This search looks for the biaxial strain in the (0001) plane that gives CoNiO2 (R-3m) a Fermi velocity of 3.13 ×10⁵ m/s, within 0.01 ×10⁵ m/s. All runs use r2SCAN-L in VASP 6.6.1. The choice is limited to 0, +1.2, +2.4 and +3.6 %. Runs at other settings are not possible.

Run 1, at 0 %: 3.16 ×10⁵ m/s. An extreme setting was used for the first run. The value it gave was too high. The search can only move one way from there. +1.2 % came next. It gave 3.13 ×10⁵ m/s. The value is within the tolerance. The target was 3.13 ×10⁵ m/s. Runs made: two runs.